This section locates, by PBE+D3(BJ) calculations in VASP 6.6.1, the pressure for which the volume per atom of MgTe (wurtzite) equals 30.4 Å³ within 0.1 Å³. Calculations are available only at 0, 1, 2, 3 and 4 GPa.

At 0 GPa, the first calculation yields 33.0 Å³.
It is known that pressure lowers the volume per atom. As the result was too high, the search moved to 2 GPa and obtained 31.4 Å³.
The linear estimate from the last two runs places the target near 3.2 GPa. We run at 3 GPa, the closest available setting, and obtain 30.8 Å³.
Drawing a straight line through the last two results gives about 3.7 GPa for the target. At 4 GPa, the nearest setting available, the result is 30.2 Å³.
Although 30.4 Å³ falls between the results for the adjacent settings 3 GPa and 4 GPa, neither lies within the tolerance. The closest result is 30.2 Å³, from 4 GPa. A linear estimate between the two places the target at about 3.7 GPa.